# Screening crystals that contain sulfur by volume per atom

We look for a crystal with a volume per atom of 19.95 Å³, give or take 0.40 Å³, among 12 crystals that contain sulfur. Each candidate is calculated in turn with PBE in VASP 6.6.1.

For every candidate we already know the mean atomic mass, as listed below.

| candidate | mean atomic mass (u) |
|---|---|
| CoCu2SiS4 (I-42m) | 42.79 |
| Dy3AlCoS7 (P6_3) | 66.49 |
| Ga2AgS4 (I4/mmm) | 53.65 |
| NaS (CsCl type) | 27.52 |
| SrRuS3 (cubic perovskite) | 56.97 |
| Zn3Hg2Te2Se2S (Cm) | 104.25 |
| KNaH2S2 (Pm) | 21.37 |
| CaTi4S8 (R-3m) | 37.54 |
| NiS (rock salt) | 45.38 |
| BeAu4S6 (R-3m) | 89.93 |
| ZnCd3Se2S2 (Pm) | 78.08 |
| Pb5SeS4 (P-1) | 124.32 |

In crystals that contain sulfur, as earlier results show, the volume per atom is mostly larger when the mean atomic mass is higher. This served as our guide in the search.

The search begins with ZnCd3Se2S2. Its volume per atom is 26.29 Å³.

Too high, so we move to a lower mean atomic mass. The candidate NaS has 27.52 u and gives 19.68 Å³.

That matches the target of 19.95 Å³, and the search stops after two runs.